**Screening crystals of space group R32 that contain oxygen by minimum direct gap**

Here is the search for a minimum direct gap of 2.342 eV, within 0.100 eV, among 15 crystals of space group R32 that contain oxygen. Each candidate was calculated in turn with PBE in SIESTA. From calculations done before, the formation energy of each candidate is as follows:

```
candidate    formation energy (eV/atom)
CaHfAl2O6                       -3.1949
LaGa2BO6                        -2.0124
NaLiTa2O6                       -2.7910
SrAl2SnO6                       -2.4765
BaHfAl2O6                       -3.0223
InPO3                           -0.9886
CdSiO3                          -1.7444
YAlO3                           -3.1416
Ba2Sc3Au3O8                     -1.9264
SrHfAl2O6                       -3.1438
LaIn2BO6                        -1.9078
MgSnO3                          -2.1067
LaAl2BO6                        -2.5877
YScAl2O6                        -3.2851
ScBiO3                          -2.3923
```

For crystals of space group R32 that contain oxygen, previous results suggest that the formation energy and the minimum direct gap mostly move in opposite directions. Candidates with a higher formation energy should therefore have a smaller minimum direct gap, and I chose on that basis. First up was LaAl2BO6, with a result of 2.990 eV. Too high, so I picked ScBiO3, whose formation energy of -2.3923 eV/atom is higher. Its result was 2.313 eV. That puts it within the tolerance, so I stopped the search with this crystal.